The minimum optical phonon frequency of crystals of space group Cmc2_1 and a search for a chosen value

Which of 14 crystals of space group Cmc2_1 has a minimum optical phonon frequency of 60.52 cm⁻¹, within 7.00 cm⁻¹? To find out, we calculate the minimum optical phonon frequency with PBEsol in Quantum ESPRESSO, one candidate at a time.

The table below gives the known mean atomic mass of each candidate.

| candidate | mean atomic mass (u) |
|---|---|
| Ti2N2O | 27.95 |
| Ba2PbAs2 | 126.34 |
| Li2SiO3 | 14.99 |
| Al2O3 | 20.39 |
| Cs2PbO3 | 86.84 |
| NaSi2N3 | 20.20 |
| AlGa2N3 | 34.74 |
| Li2PbO3 | 44.85 |
| Si2SnC3 | 35.15 |
| Cu2SiO3 | 33.86 |
| Cs2Se3 | 100.55 |
| Li2SnO3 | 30.10 |
| Sc2AlN3 | 26.49 |
| CsLaCdN2 | 82.45 |

Among crystals of space group Cmc2_1, earlier results show that the minimum optical phonon frequency is mostly lower when the mean atomic mass is higher. This guided which candidate we tried. First we calculate Al2O3, which gives 151.39 cm⁻¹. Since we are above the target, we look for a higher mean atomic mass. For CsLaCdN2 it is 82.45 u, and the result is 38.73 cm⁻¹. Since we are below the target, we look for a lower mean atomic mass. For Si2SnC3 it is 35.15 u, and the result is 141.17 cm⁻¹. That is too high. The next candidate should have a higher mean atomic mass, so we choose Li2PbO3, with 44.85 u, and obtain 65.97 cm⁻¹. This crystal fulfils the target of 60.52 cm⁻¹. It is the one we were looking for, found after four runs.